Which of the crystals that contain calcium reaches a target mean nearest-neighbour distance

The target is a mean nearest-neighbour distance of 1.647 Å, with a tolerance of 0.060 Å. We compute candidates from 16 crystals that contain calcium one after the other, using PBEsol in the unnamed code. For each candidate we already know the mean atomic mass, given below:

| candidate | mean atomic mass (u) |
|---|---|
| Ba2SrCaAg4Bi4 (C2/m) | 139.15 |
| BaCaPb4 (Pnma) | 167.70 |
| CaZn3O4 (R3m) | 37.53 |
| Ca2MgN2 (Cc) | 26.49 |
| BaCaTi2O6 (P4mm) | 36.91 |
| CaCl2 (fluorite) | 36.99 |
| SrCaO4 (C2/m) | 31.95 |
| CaZn5CdPt5 (P3m1) | 121.23 |
| CaPbF4 (P4/mmm) | 53.88 |
| CaCd3F8 (Pm-3m) | 44.11 |
| BaCaSn2O6 (Amm2) | 51.08 |
| CaPCN (R3m) | 24.27 |
| Ca2TeSe (P-6m2) | 71.68 |
| CaCuN (P6_3/mmc) | 39.21 |
| CaMgSn2O6 (R3) | 39.78 |
| SrCa (CsCl type) | 63.85 |

For crystals that contain calcium, earlier results link a higher mean atomic mass with a larger mean nearest-neighbour distance in most cases. The next choice relies on this. The first candidate is CaZn5CdPt5, and its mean nearest-neighbour distance comes out as 2.645 Å. The result lies above the target. We move to a lower mean atomic mass and choose BaCaSn2O6 (51.08 u), which yields 2.143 Å. Too high. Next comes CaPCN, with a lower mean atomic mass of 24.27 u. We obtain 1.656 Å. That is within the tolerance, so the search has found its crystal.